Which crystal, of 16 crystals of three elements, reaches a maximum zone-centre phonon frequency without LO shift of 140.39 cm⁻¹, within 9.00 cm⁻¹? Candidates are calculated singly with PET-OMat-S in UPET.

The mean atomic mass of each candidate is already known:

| candidate | structure | mean atomic mass (u) |
|---|---|---|
| GaIn5Pt3 | I-4m2 | 136.6 |
| SrLi2Ga2 | I4/mmm | 48.2 |
| Ni2HgSe3 | P-3m1 | 92.5 |
| SrVP2 | I4/mmm | 50.1 |
| NbBiTe5 | Pm | 134.3 |
| MgTiPt2 | P4/mmm | 115.6 |
| NiAgSn8 | C222 | 111.6 |
| BaPd2As2 | I4/mmm | 100.0 |
| Ga2Si3Ge | F222 | 49.4 |
| NiPdGe4 | R-3m | 75.9 |
| Al2CuRu3 | P-3m1 | 70.1 |
| ZrHfS4 | P2_1/m | 66.3 |
| GeSn2Pb | Pm | 129.3 |
| Ta4FeS8 | F-43m | 79.7 |
| Pr2SnPb2 | P4/mbm | 163.0 |
| K8SeS3 | Pm-3m | 40.7 |

The choice is guided by earlier results for crystals of three elements: where the mean atomic mass is higher, the maximum zone-centre phonon frequency without LO shift is mostly lower.

Starting with Ga2Si3Ge gives 312.31 cm⁻¹. The last result is too high. A higher mean atomic mass points to MgTiPt2 (115.6 u), which gives 282.70 cm⁻¹. Too high. Next comes Pr2SnPb2, with a higher mean atomic mass of 163.0 u. Result: 139.72 cm⁻¹. With 139.72 cm⁻¹, Pr2SnPb2 meets the target of 140.39 cm⁻¹.